Goal: a band gap of 2.456 eV for GaAlN2 (Cm), within 0.020 eV, by varying the biaxial strain in the (010) plane. All runs use PBE in VASP 6.6.1. Runs are possible only at -2, -1, 0, +1 and +2 %.

A first run at 0 % yields 2.767 eV.

The value is too high. With only one run the direction is unknown, so the next run probes +2 % and gives 2.453 eV.

The result lies within the tolerance of the target, and the search stops after two runs.

Interpolated setting for exactly 2.456 eV: about +1.98 %.